**Tuning the density of Sr2ZrSnO6 (P4/m) by biaxial strain in the (110) plane**

Calculations with rigid-ion Morse in LAMMPS were used to determine at which biaxial strain in the (110) plane the density of Sr2ZrSnO6 (P4/m) came to 5.77 g/cm³, within 0.01 g/cm³. Runs were possible at -1, -0.5, 0, +0.5 and +1 % and at no intermediate or further settings.

At 0 %, the first run gave 5.80 g/cm³.

At this stage the result was too high. It is known that stretching a crystal usually lowers its density, so the search moved to +0.5 %. There the value was 5.76 g/cm³.

Since this fell within the tolerance, the search stopped after two runs.

By interpolation between the runs, the value of exactly 5.77 g/cm³ would have been obtained at about +0.375 %.